## Setting the mean nearest-neighbour distance of Al2In4Sb3P3 (P3m1) through the strain along [0001] under uniaxial stress

This section describes how I searched for the strain along [0001] under uniaxial stress at which the mean nearest-neighbour distance of Al2In4Sb3P3 (P3m1) equals 2.5971 Å within 0.0006 Å, with calculations at the MACE-MPA-0 level in MACE 0.3.16. Only 0, +0.75, +1.5 and +2.25 % can be used as settings.

The first run, at 0 %, gives 2.5934 Å. The value so far is too low. Since stretching a crystal usually moves its atoms apart, I moved to +1.5 %, which gave 2.6013 Å. A linear estimate from the last two points gives about +0.70 %, so I chose the nearest available setting, +0.75 %. This yields 2.5973 Å. This is within the tolerance of the target, so I stopped the search here.